## Search for the biaxial strain in the (0001) plane that gives YScO3 (P6_3/mmc) a target mean nearest-neighbour distance

For YScO3 (P6_3/mmc), the biaxial strain in the (0001) plane is varied until the mean nearest-neighbour distance equals 2.1079 Å within 0.0004 Å. All runs use PET-OMat-S+D3(BJ) in UPET 0.3.1. The available settings are limited to -1.5, 0, +1.5 and +3 %.

A first run at 0 % gives 2.1054 Å. So far the result is too low. It is known that stretching a crystal usually moves its atoms apart. The next setting was therefore +1.5 %, which gave 2.1077 Å. The target of 2.1079 Å is met within the tolerance. The search is complete after two runs.